# Finding the share of Cd replaced by Zn that gives Cd4Te2SeS (Amm2) a wanted Debye temperature

For Cd4Te2SeS (Amm2), we search for the share of Cd replaced by Zn that yields a Debye temperature of 286.9 K, allowing a deviation of 3.0 K. Each trial is a calculation with Stillinger-Weber in LAMMPS. The settings available for the runs are limited to 0, 25, 50, 75 and 100 %.

The first run, at 75 %, gives 264.8 K. This is too low, and a single run does not tell us which way to move, so a second run is made at 25 %. It gives 232.3 K. That step was in the wrong direction, and a run on the other side, at 100 %, yields 286.2 K. This meets the target of 286.9 K within the tolerance, and so the search is finished.